The aim was an in-plane stress of −2.4 GPa for In3SbAsP (Pm), to within 0.2 GPa, by adjusting the biaxial strain in the (001) plane. The calculations used LDA in SIESTA. It should be said that the calculations are restricted to -2, -1, +1 and +2 %.

At +1 %, the calculation gives 1.1 GPa. At this point the result is too high. It is known that more stretching needs more tensile stress, so the search moves to −2 %. This gives −2.5 GPa. This agrees with −2.4 GPa within the tolerance, so no further runs are needed.